The aim is to find the share of B replaced by Ga at which the band gap of BN (zinc blende) equals 3.6 eV to within 0.1 eV. Calculations were performed with PBEsol in VASP. The computed settings are restricted to 0, 25, 50, 75 and 100 %.

The first run, at 50 %, gives 3.0 eV.

The result lies below the target. A second run at 25 %, needed to establish the direction, gives 3.6 eV.

With this result inside the tolerance, the search is complete. It required two runs.